Target: a density of states at the Fermi level of 0.333 states/eV per atom, within 0.020 states/eV per atom. Candidates: 13 crystals that contain chromium. Each is calculated in turn with PBE, using the unnamed plane-wave code.

Earlier calculations give the mean nearest-neighbour distance of each candidate:

```
candidate     structure  mean nearest-neighbour distance (Å)
KYCr2O6          P4/mmm                                2.038
CrSn2            P6_422                                3.020
HfCr2       cubic Laves                                2.652
Cr2Fe2Ni           Fmm2                                2.443
Cr3Si             Pm-3n                                2.323
CrReO6           P4/mmm                                1.848
Cr2NiTe4           C2/m                                2.691
CsYCr2O6         P4/mmm                                2.074
ZrCr2N3            Immm                                2.089
TaCr2MoCN3         P3m1                                2.084
RbYCr2O6         P4/mmm                                2.055
Cr2MoCN2           Amm2                                2.068
CrWO6            P4/mmm                                1.848
```

Earlier results for crystals that contain chromium show that those with a larger mean nearest-neighbour distance mostly have a higher density of states at the Fermi level. This guides the choice.

First candidate: TaCr2MoCN3, with 0.384 states/eV per atom.

The result is above the target. A smaller mean nearest-neighbour distance is needed, so KYCr2O6 (2.038 Å) comes next and gives 0.356 states/eV per atom.

Too high, so next a crystal with a smaller mean nearest-neighbour distance: CrReO6, at 1.848 Å. It gives 0.316 states/eV per atom.

The search is over: this is the crystal sought. Total: three runs.